## Setting the biaxial strain in the (0001) plane to reach a wanted mean nearest-neighbour distance for PtSnSe4 (P-3m1)

In this exercise we ask at which biaxial strain in the (0001) plane the mean nearest-neighbour distance of PtSnSe4 (P-3m1) reaches 2.6464 Å, within 0.0010 Å. We answer it with vdW-DF-cx calculations in SIESTA. Only the settings -0.75, 0, +0.75 and +1.5 % are open to us, so we work with these.

We start at 0 %. The result is 2.6531 Å. With the result too high, we use a piece of physics: stretching a crystal usually moves its atoms apart. That puts the next setting at -0.75 %, and the calculation gives 2.6461 Å. This meets the target of 2.6464 Å within the tolerance, which took two runs in all.